The aim was to find the biaxial strain in the (0001) plane for which the effective hole mass of Mo2Se3S (P3m1) equals 0.89 mₑ within 0.01 mₑ. All runs used rSCAN in GPAW 26.7.0. These calculations were performed on structures relaxed earlier with r2SCAN+D3(BJ). Calculations are available only at the following settings: -1, 0, +1 and +2 %.

At -1 %, the calculation gives 0.96 mₑ. The first run used the extreme setting and returned a value that was too high. This left settings on a single side of it, of which +1 % was tried next. The result was 0.83 mₑ. From a linear estimate based on the last two runs, the target should be reached near +0.1 %. The run at 0 %, the nearest available setting, gives 0.89 mₑ. This lies within the tolerance of the target value, and the search therefore stops here.